CaTe (rock salt): thickness of a film with (001) faces needed for a given band gap

Looking for the thickness of a film with (001) faces that gives CaTe (rock salt) a band gap of 1.969 eV (within 0.008 eV). Using r2SCAN in VASP. Crystal structures: relaxed with PBEsol first. The values here were calculated on those. We can compute at 9.4, 12.6, 15.7 and 18.9 Å and at no other settings.

First run at 9.4 Å: 2.130 eV. Too high at the first run, which sat at the edge of the settings. So we can only go one way. The next run uses 12.6 Å. Result: 2.063 eV.

Closer, still short. Further to 18.9 Å. Result: 1.966 eV. This meets the target of 1.969 eV. Done after three runs.

Full list of runs, in sequence:

```
thickness (Å)	band gap (eV)
9.4	2.130
12.6	2.063
18.9	1.966
```